Task: among 9 elemental crystals, find one whose maximum lasting d-shell moment is 1.65 μB, within 0.03 μB. The maximum lasting d-shell moment comes from PBEsol+DMFT calculations in w2dynamics, done one at a time. The structures were relaxed with a different method, PBEsol, before these calculations. DMFT describes the paramagnet at 600 K. Earlier calculations give the maximum instantaneous d-shell moment for each candidate, as listed below.

| candidate | structure | max. instantaneous moment of a d shell (μB) |
|---|---|---|
| Pd | hcp | 0.73 |
| Co | fcc | 1.57 |
| Mo | fcc | 1.77 |
| Fe | fcc | 1.91 |
| Mn | bcc | 2.20 |
| Ni | fcc | 1.04 |
| Fe | hcp | 1.85 |
| Fe | bcc | 2.27 |
| Ni | hcp | 1.04 |

For elemental crystals, earlier results show that the maximum lasting d-shell moment is mostly larger where the maximum instantaneous d-shell moment is larger. This helps in choosing which candidate to try.

The first calculation, for Co, gives 0.61 μB. Since the value is too low, Fe (bcc) is chosen next for its larger maximum instantaneous d-shell moment, 2.27 μB. It gives 1.63 μB. That settles it: this is the crystal that was looked for.